# Identifying a crystal with the required refractive index among crystals of three elements

The aim is to identify which of 13 crystals of three elements has a refractive index of 2.32, within 0.03. The refractive index is calculated for one candidate at a time, using r2SCAN in the unnamed code. The table below lists the previously calculated band gap for each of the candidates.

```
candidate,structure,band gap (eV)
Cs3RbF4,Pm-3m,6.0
CsInS2,I4/mcm,2.7
Mg2SnO4,spinel,2.7
AlCuSe2,I-42d,1.5
PbSb2O6,P-31m,2.6
YAlO3,R-3c,5.7
Ta2MoO8,Cmm2,1.6
ThCs2F6,P-62m,7.0
CaSO4,F-43m,5.7
CaSnO3,R-3,3.8
KYS2,R-3m,2.7
HfTi3O8,Amm2,3.3
ScInF6,R-3,6.9
```

Among crystals of three elements, a larger band gap has mostly been found together with a lower refractive index in earlier results, and the search is directed accordingly.

For PbSb2O6, the first crystal considered, the calculation gives 2.02. Since the result falls short of the target, the next candidate should have a smaller band gap. AlCuSe2, at 1.5 eV, is selected and yields 2.64. A straight line through the last two results places the target at a band gap of about 2.1 eV. Of the remaining candidates, Ta2MoO8 comes closest, at 1.6 eV, and gives 2.33. This crystal meets the criterion, and no further candidates need to be examined.